Among 11 crystals that contain carbon, a crystal with a mean nearest-neighbour distance of 2.096 Å, within 0.010 Å, was sought by calculating the mean nearest-neighbour distance of one candidate after another with LDA in SIESTA.

The following table lists the candidates with their previously known mean atomic masses.

| candidate | mean atomic mass (u) |
|---|---|
| Zr2Hf2C3N (R3m) | 73.7 |
| Si3C2 (R3m) | 21.7 |
| GeSnCO (P3m1) | 54.8 |
| TiC (rock salt) | 29.9 |
| WC (rock salt) | 97.9 |
| Ge3C (P-4m2) | 57.5 |
| VBiC2 (R3m) | 71.0 |
| Mo3P2C (R32) | 60.3 |
| Nb2MoCN2 (P3m1) | 53.6 |
| KC (I4_1/acd) | 25.6 |
| NbW3C4 (Pm-3m) | 86.6 |

Among crystals that contain carbon, a higher mean atomic mass has in earlier results mostly gone with a larger mean nearest-neighbour distance, which served as a guide in choosing the next candidate.

1. The first candidate is Ge3C, whose mean nearest-neighbour distance comes out as 2.158 Å.
2. The value being too high, the search turns to Nb2MoCN2, which has a lower mean atomic mass (53.6 u). Its calculated value is 2.153 Å.
3. Since the value exceeds the target, the next candidate is KC, whose mean atomic mass is lower at 25.6 u. Its result is 2.100 Å.

This crystal is therefore the one that was sought, and the search ended there.